**Choosing the strain along [0001] under uniaxial stress for a set effective electron mass in Li2TaCo3O8 (R-3m)**

At which strain along [0001] under uniaxial stress does the effective electron mass of Li2TaCo3O8 (R-3m) reach 2.3 mₑ, within 0.1 mₑ? Calculations with PBEsol in VASP 6.6.1 answer this. Runs are possible only at -1, 0, +1 and +2 %.

The first run, at +1 %, gives 1.6 mₑ. This is too low. One run does not show which way to go, so a second run follows at 0 %. It gives 1.9 mₑ. The linear estimate from the last two runs is about -1.3 %. The next run uses the nearest available setting, -1 %, and gives 2.2 mₑ. The result is close enough to the target. No further runs are needed.